**The volume per atom of WMoTe4 (Cm) as a function of pressure: search for the target value**

For WMoTe4 (Cm), the pressure giving a volume per atom of 23.27 Å³ within 0.08 Å³ is located with PBE+D3(BJ) calculations in GPAW 26.7.0. Only 0, 1, 2, 3 and 4 GPa are supported as settings for new runs.

The first run, at 0 GPa, gives 24.18 Å³. It is known that pressure lowers the volume per atom. With the current value too high, 2 GPa was therefore chosen next, and 23.28 Å³ was obtained. This result lies within the tolerance of the target value, so no further runs were made.